We determine, with PET-OMAD-S calculations in UPET, the biaxial strain in the (10-10) plane that brings the strain normal to the plane of ScAlO3 (R32) to −0.61 % within 0.10 %. Calculations are available only at -1.5, -0.75, +0.75 and +1.5 %.

The search begins at −1.5 %, with a result of 1.20 %. Given that a crystal that is stretched in a plane usually gets thinner across it and that the present value is too high, the next run uses −0.75 %. Its result is 0.59 %.

A straight line through the last two runs reaches the target at about +0.73 %. The nearest available setting is +0.75 %, which gives −0.58 %. This meets the target of −0.61 % within the tolerance, and no further runs are needed.